At what strain along [110] under uniaxial stress does Rb3Bi (Fm-3m) reach a transverse strain of 0.50 %, to within 0.07 %? Calculations with PET-OMAD-S in UPET 0.3.1 can settle this. The settings available are -1.6, -0.8, +0.8 and +1.6 %. No other values can be run.

At -1.6 % the result is 0.71 %. At this point the result is too high. The physics helps here: a crystal that is stretched in one direction usually shrinks across it. So -0.8 % is the sensible next step, and it returns 0.52 %. That is within the tolerance, so the search stops here.